At which pressure does the density of In4Sb3As (P-4m2) reach 6.012 g/cm³, within 0.020 g/cm³? We answer this with PET-OMAD-S calculations in UPET. The accessible settings are restricted to 0, 1, 2 and 3 GPa.

Starting at 0 GPa gives 5.669 g/cm³. The result so far is too low. Given that pressure raises the density, 2 GPa is run next and yields 5.909 g/cm³. Linear estimation puts the target at about 2.9 GPa. The nearest setting available is 3 GPa, giving 6.015 g/cm³. This meets the target of 6.012 g/cm³ within tolerance, ending the search after three runs.

Below, each run is listed in the order in which it was made.

| pressure (GPa) | density (g/cm³) |
|---|---|
| 0 | 5.669 |
| 2 | 5.909 |
| 3 | 6.015 |